The pressure is sought at which VO2 (P4_2/mnm) has a lattice parameter a of 4.5267 Å, within 0.0030 Å, using calculations with PET-OMAD-S in UPET. Calculations are available only at 0, 2.5, 5 and 10 GPa.

The initial run at 0 GPa yields 4.5563 Å.

Since pressure usually shortens the lattice parameters and the present value is too high, 5 GPa is the natural next setting. It yields 4.5267 Å.

This is close enough to the target, and two runs suffice.